Strain along [110] under uniaxial stress as a means to set the minimum direct gap of ZnSe (zinc blende)

Using GPAW 26.7.0 with GLLB-SC, we search for the strain along [110] under uniaxial stress that brings the minimum direct gap of ZnSe (zinc blende) to 2.242 eV within 0.006 eV. Geometries come from an earlier relaxation with r2SCAN. The accessible settings are restricted to 0, +0.75, +1.5 and +2.25 %.

We begin at 0 % and obtain 2.287 eV. The opening run at an extreme setting came out too high, which leaves settings on one side only. At +1.5 %, the value is 2.200 eV.

A linear estimate from the last two runs points to about +0.78 %. We run the nearest setting, +0.75 %, and obtain 2.243 eV. With this result within tolerance, the search for 2.242 eV ends.

Runs are summarized below in the sequence in which they were carried out.

| strain (%) | minimum direct gap (eV) |
|---|---|
| 0 | 2.287 |
| 1.5 | 2.200 |
| 0.75 | 2.243 |